This search addresses the biaxial strain in the (010) plane at which Si3SnO8 (Immm) attains a strain normal to the plane of −1.21 % (tolerance 0.10 %), using VASP at the PBEsol level. No settings other than -3, -1.5, +1.5 and +3 % were available for the calculations.

At −3 %, a value of 1.39 % is obtained. +1.5 % was tried next, because the value so far was too high and a crystal that is stretched in a plane usually gets thinner across it. It gave −0.59 %. A straight line through the last two runs reaches the target at about +2.9 %. The nearest available setting, +3 %, gives −1.19 %. This result is within the tolerance, so the search was concluded.